### Finding the pressure that gives GaMo3 (Pm-3n) the wanted lattice parameter a

We searched for the pressure that brings the lattice parameter a of GaMo3 (Pm-3n) to 4.8792 Å within 0.0020 Å, calculating each setting with PET-OMAD-S in UPET 0.3.1. Calculations are available only at 0, 1.5, 3 and 4.5 GPa, so the answer is limited to these settings.

Starting at 0 GPa, we obtain 4.9104 Å. The value so far is too high, and since pressure usually shortens the lattice parameters, the next run moved to 1.5 GPa, which gave 4.8999 Å. From a straight line through the two latest points, the target should lie at about 4.5 GPa. The closest setting, 4.5 GPa, gives 4.8797 Å. The target, 4.8792 Å, is thus reached within the tolerance after three runs, and the search ends.